**Finding the biaxial strain in the (001) plane that gives Sr3CaSe4 (Cmmm) the minimum direct gap I want**

The aim is to locate the biaxial strain in the (001) plane for which the minimum direct gap of Sr3CaSe4 (Cmmm) comes to 2.173 eV within 0.008 eV, using PBE in GPAW. The choice is restricted to -2.4, -1.6, -0.8 and 0 %, since those are the only settings at which runs can be made.

The first run, at 0 %, gives 2.224 eV. The first run used the setting at the very end of the range, and its result was too high, so the search continued with the settings on the only side left, beginning with -1.6 %. It gave 2.117 eV.

A straight line through the last two runs reaches the target at about -0.76 %. The nearest available setting is -0.8 %, which gives 2.172 eV. This is close enough to the target of 2.173 eV, and the search ends after three runs.